We want the minimum optical phonon frequency of ScGaInN3 (Imm2) to come to 117.48 cm⁻¹, within 0.80 cm⁻¹, by changing the biaxial strain in the (001) plane. Calculations with PBEsol in VASP show when it does. The choice is limited to -2.4, -1.2, 0, +1.2 and +2.4 %, the only settings at which runs can be made.

A first run at 0 % gives 113.93 cm⁻¹. The result lies below the target. A second run at −1.2 % shows which way to go: it gives 109.80 cm⁻¹. Draw a straight line through the last two results: it hits the target near +1.0 %. The nearest setting we can use is +1.2 %, and it gives 117.55 cm⁻¹. That is close enough to 117.48 cm⁻¹, so we stop.

The runs described above appear below in the same order as they were made.

```
strain (%)  min. optical phonon at Γ (cm⁻¹)
0                                    113.93
−1.2                                 109.80
1.2                                  117.55
```